Among 12 crystals that contain aluminium, we look for an effective hole mass of 2.4 mₑ, within 0.1 mₑ, by computing one candidate at a time with LDA in CP2K. We relax all crystal structures with PBEsol before these calculations. Earlier calculations give the following values of band gap for the candidates.

| candidate | structure | band gap (eV) |
|---|---|---|
| YAlGa2N4 | Pm | 1.641 |
| ScAl2Ga3N6 | P3m1 | 2.602 |
| Sc2Al3BN6 | Cm | 2.805 |
| Al2Ga3InN6 | R3 | 2.031 |
| Al2Ga3InN6 | Cm | 1.792 |
| Sc2Al3B3N8 | Pm | 1.960 |
| Al3In2N5 | R3m | 1.064 |
| AlGa3In2N6 | P31m | 1.268 |
| Sc2AlInSe6 | R3 | 0.607 |
| Al3InN4 | Pm | 2.190 |
| Al3SbAsP | Pmm2 | 0.692 |
| Al4Sb3As | Cm | 0.767 |

The choice follows a trend from earlier results: among crystals that contain aluminium, a larger band gap mostly comes with a larger effective hole mass.

The first candidate is Sc2Al3BN6, whose effective hole mass comes out at 3.9 mₑ. To bring the value down, we move to Al2Ga3InN6 (Cm), which has a smaller band gap (1.792 eV). Its result is 0.6 mₑ. A linear estimate from the last two results places the target near a band gap of 2.345 eV. The nearest remaining candidate, Al3InN4 with 2.190 eV, yields 0.7 mₑ. The value falls short of the target. We therefore choose ScAl2Ga3N6, whose band gap is larger at 2.602 eV, and obtain 0.8 mₑ. The results to date and the search rule narrow the band gap of the wanted crystal to the range from 2.602 eV to 2.805 eV. No candidate that we have not yet tried falls within it, so the search stops after four runs. The closest value comes from Sc2Al3BN6, at 3.9 mₑ.